From a set of 16 films with (100) faces, a crystal with an ionisation energy of 5.57 eV is sought, with a tolerance of 0.10 eV. The ionisation energy is computed for one candidate at a time using optB86b-vdW in VASP. The geometries were taken from an earlier relaxation carried out with PBEsol.

For all candidates, the band gap has already been calculated. The values are collected below.

```
candidate        crystal structure                     film  band gap (eV)
YVO4(100)                 I4_1/amd                   10.7 Å           2.75
AlIn2Cu3O6(100)                  –   14 Å, O at the surface           0.20
YNbO4(100)                    P2_1                   15.3 Å           2.55
SrO2(100)                        –   10 Å, O at the surface           2.20
NaN3(100)                     C2/m                   17.7 Å           4.02
Al3AsP2(100)                     –   8 Å, As at the surface           1.31
PbCl2(100)                    Pnma                    7.5 Å           2.72
TiO2(100)                 P4_2/mnm                    9.2 Å           2.43
Sr2SO3(100)                      –   10 Å, S at the surface           1.80
ZnCd4Se2S3(100)               Imm2                    4.1 Å           2.08
Si2Ge3Sn(100)                I-4m2          8.1 Å, H-capped           0.85
Al6SbAsP4(100)                   –   8 Å, Sb at the surface           1.19
Ga2O3(100)                    C2/m                   17.9 Å           2.30
Pb5TeSe4(100)                 C2/m                   18.9 Å           0.50
Sr2SeO3(100)                     –  10 Å, Se at the surface           1.34
Al6AsP4N(100)                    –    8 Å, N at the surface           1.33
```

The selection of candidates is guided by earlier results for films with (100) faces, in which a larger band gap mostly goes with a higher ionisation energy.

The first candidate is Sr2SO3(100), whose ionisation energy comes out as 5.30 eV.

Being below the target, this result points to a crystal with a larger band gap. SrO2(100), whose band gap is 2.20 eV, gives 4.19 eV.

Against the expected trend, SrO2(100) lies further from the target than before. The band gap evidently does not determine the result alone, and the search proceeds. Since the result falls short of the target, the next candidate should have a larger band gap. NaN3(100), at 4.02 eV, is selected and yields 5.64 eV.

This crystal is therefore the one sought, and the search ends after three runs.